This section locates the thickness of a film with (11-20) faces at which the calculated ionisation energy of AlInP2 (P3m1) equals 5.25 eV, within 0.02 eV. All runs use PBEsol in GPAW 26.7.0. No setting other than 6, 10, 14 and 18 Å can be sampled.

At 10 Å, the initial calculation yields 5.47 eV.

The value is too high. To learn which way to move, a second run at 18 Å is made, giving 5.26 eV. The search is complete after two runs, since this value matches the target within the tolerance.